**Finding a target transverse speed of sound among crystals of two elements**

To find which of 11 crystals of two elements reaches a transverse speed of sound of 2.2 km/s within 0.1 km/s, the transverse speed of sound is calculated for one candidate after another with WC in Quantum ESPRESSO.

From earlier calculations, the volume per atom values are as follows.

```
candidate    structure  volume per atom (Å³)
NbC          rock salt                11.074
GaN          rock salt                 9.470
TiPt3       Cu3Au type                14.899
YP           rock salt                22.000
Al3Rh       Cu3Au type                14.220
CoSi2         fluorite                12.560
ZnIn2         fluorite                22.990
LaMg         CsCl type                29.951
TiZn3       Cu3Au type                14.288
YSb          rock salt                28.656
HgSe       zinc blende                29.050
```

Among crystals of two elements, a larger volume per atom mostly goes with a lower transverse speed of sound, according to earlier results. The search uses this.

1. The first candidate is Al3Rh, with a calculated transverse speed of sound of 3.0 km/s.
2. This is too high, so the next candidate has a larger volume per atom: YP, with 22.000 Å³. It gives 3.7 km/s.
3. With YP, the result went the wrong way, so the volume per atom is not all that counts. The search goes on from here. Since the value is above the target, a candidate with a larger volume per atom follows: LaMg, at 29.951 Å³. Result: 2.2 km/s.

The target value 2.2 km/s is met by this crystal, and the search stops.